### Finding a target mean nearest-neighbour distance among crystals of space group Pnnm that contain selenium

The task is to find, among 12 crystals of space group Pnnm that contain selenium, a crystal whose mean nearest-neighbour distance is 2.5052 Å within 0.0080 Å. I run PET-OMat-S in UPET 0.3.1 for one candidate after another. For each candidate I already have the mean atomic mass, shown in the table below.

| candidate | mean atomic mass (u) |
|---|---|
| NiSe2 | 72.2 |
| FeSe2 | 71.3 |
| PtSe2 | 117.7 |
| CoSe2 | 72.3 |
| PdSe2 | 88.1 |
| AlSe | 53.0 |
| InSe | 96.9 |
| RuSe2 | 86.3 |
| FeHSe2 | 53.7 |
| CuSe2 | 73.8 |
| GaSe | 74.3 |
| AuSe2 | 118.3 |

In earlier results for crystals of space group Pnnm that contain selenium, the mean atomic mass and the mean nearest-neighbour distance mostly rise together: a higher mean atomic mass usually means a larger mean nearest-neighbour distance. I let this guide the search. I begin the search with InSe and obtain 2.6722 Å. This is too high, so I take a crystal with a lower mean atomic mass next: GaSe, whose mean atomic mass is 74.3 u. It gives 2.4912 Å. Since the value is too low, I move to RuSe2, whose mean atomic mass is higher at 86.3 u. The result is 2.4711 Å. This does not follow the rule of thumb: the result for RuSe2 is further from the target. So mean atomic mass is not everything, and the search goes on. Since the value is too low, I move to PdSe2, whose mean atomic mass is higher at 88.1 u. The result is 2.5104 Å. With this result I have found the crystal I was looking for.